**The formation energy of crystals that contain sodium and the selection of a candidate**

Among 12 crystals that contain sodium, the aim is to find one with a formation energy of -0.435 eV/atom, within 0.080 eV/atom, calculating one candidate at a time with PBEsol in VASP 6.6.1.

Listed in the following table is the volume per atom of each candidate, as obtained in earlier calculations.

| candidate | structure | volume per atom (Å³) |
|---|---|---|
| NaCd4As3 | R-3m | 23.87 |
| Na4AgAu3Te2Se2 | Fmm2 | 22.81 |
| NaMnO2 | P-1 | 10.69 |
| Na2Li2AgBr2Cl3 | Imm2 | 20.91 |
| Na4BN2Cl | P4/mmm | 25.83 |
| NaCrO2 | C2/m | 10.00 |
| NaSn2 | Fmmm | 26.90 |
| NaLiCo2O4 | Pmm2 | 9.43 |
| NaZrAl4 | Pm | 18.97 |
| NaGa2CdPd | P4/nmm | 20.62 |
| Na5Li3HfO6 | R3 | 11.76 |
| NaBi | NiAs type | 29.71 |

For crystals that contain sodium, earlier results indicate that a larger volume per atom usually comes with a higher formation energy. The search uses this as a guide.

1. The first candidate is NaCd4As3, with a formation energy of -0.170 eV/atom.
2. Too high a result points to a smaller volume per atom, and Na2Li2AgBr2Cl3, at 20.91 Å³, is calculated next, yielding -1.471 eV/atom.
3. Linear estimation from the last two results gives a volume per atom of about 23.27 Å³. Of the remaining crystals, Na4AgAu3Te2Se2, at 22.81 Å³, lies nearest, and it yields -0.444 eV/atom.

With this result inside the tolerance, the search among crystals ends after three runs.